Here the question is which of 9 crystals that contain lithium reaches a band gap of 9.78 eV, within 0.07 eV. The candidates are calculated with r2SCAN in GPAW, one at a time. Before these calculations, the structures had been relaxed with another method, PBE.

The table below gives the known mean atomic mass of each candidate.

| candidate | structure | mean atomic mass (u) |
|---|---|---|
| LiGa2Ru | Heusler | 61.86 |
| LiHfGa | P-6m2 | 85.05 |
| NaLiSc2Se4 | P4/mmm | 54.47 |
| LiF | rock salt | 12.97 |
| LiBe2GeSn | P4/nmm | 43.26 |
| NaLiCo2O4 | P2/m | 26.47 |
| Li2TiCu2S4 | I-42m | 35.23 |
| LiGaInCuO4 | P3m1 | 39.88 |
| Li2BiSbO6 | Amm2 | 44.06 |

Among crystals that contain lithium, earlier results show a general pattern: where the mean atomic mass is higher, the band gap is mostly smaller. This helps guide the search.

The search starts with LiBe2GeSn, which gives 0.00 eV.

That is too low, so the next candidate should have a lower mean atomic mass: LiF, at 12.97 u. It gives 9.83 eV.

Since the result lies within the tolerance of the target, this is the crystal we were searching for.